## Solution sheet: lattice parameter a of crystals of space group P31m that contain nitrogen

The candidates are 12 crystals of space group P31m that contain nitrogen. The goal is a lattice parameter a of 5.814 Å, within 0.020 Å. We calculate the lattice parameter a of one candidate after another, with PET-OMat-S+D3(BJ) in UPET.

For every candidate, the mean atomic mass is already available:

```
candidate,mean atomic mass (u)
AlGa5N6,38.30
AlGa3In2N6,45.82
ScIn5N6,58.59
AlB5N6,13.76
ZrTi2Zn3N6,38.93
AlGa2In3N6,49.58
Al2GaB3P3N3,24.25
Al2Ga9InN12,40.18
AlGa9In2N12,43.84
Mg3SiSn2N6,35.21
GaIn5N6,60.66
Sc2Al3InN6,30.81
```

Earlier results for crystals of space group P31m that contain nitrogen help here. In these, the lattice parameter a is mostly larger when the mean atomic mass is higher. The calculation for Al2GaB3P3N3 comes first. It gives a lattice parameter a of 5.482 Å. This is too low, so we need a higher mean atomic mass. Mg3SiSn2N6 has 35.21 u. Its result is 5.732 Å. Linear estimate for the mean atomic mass: about 38.80 u. Nearest remaining candidate: ZrTi2Zn3N6, with 38.93 u. Result: 5.443 Å. The result for ZrTi2Zn3N6 moved away from the target. This goes against the rule of thumb. So the mean atomic mass is not all that counts. The search goes on. Since the result is too low, the next candidate should have a higher mean atomic mass. AlGa2In3N6, at 49.58 u, gives 5.805 Å. This crystal matches the target. The search ends.